The question is which share of Si replaced by Ge gives Si (diamond) a bulk modulus of 72.06 GPa, allowing 1.00 GPa. It is settled by r2SCAN calculations in GPAW 26.7.0. Runs exist for 0, 25, 62.5, 87.5 and 100 % only.

The first run, at 0 %, gives 96.47 GPa. Too high a value at the very first setting, which lies at one end of the range, leaves settings on one side only. Of these, 62.5 % is tried next and gives 81.40 GPa. Moving further in the same direction, to 100 %, gives 71.62 GPa. The search is complete after three runs, since the result lies within the tolerance. Interpolation between the runs places an exact 72.06 GPa at roughly 98.3 %.